Setting the minimum direct gap of PbTiO3 (P4mm): a search over biaxial strain in the (001) plane

Search over biaxial strain in the (001) plane for PbTiO3 (P4mm). Goal: minimum direct gap 1.77 eV ± 0.05 eV. Each run uses PBE in PySCF 2.15.1. Geometry relaxation was done separately, with PBEsol. Runs are available only at -2, -1, 0, +1 and +2 %.

Starting at -1 %, the calculation gives 2.45 eV. The result exceeds the target, but one point does not fix the direction. Second run at -2 %: 2.80 eV. The last two runs, joined by a straight line, put the target near +0.9 %. The run at +1 %, the closest setting available, gives 1.89 eV. Right direction, too short a step. The next run, at +2 %, gives 1.74 eV. This meets the target of 1.77 eV within tolerance, so no further runs are needed. Exactly 1.77 eV corresponds, by interpolation, to about +1.80 %.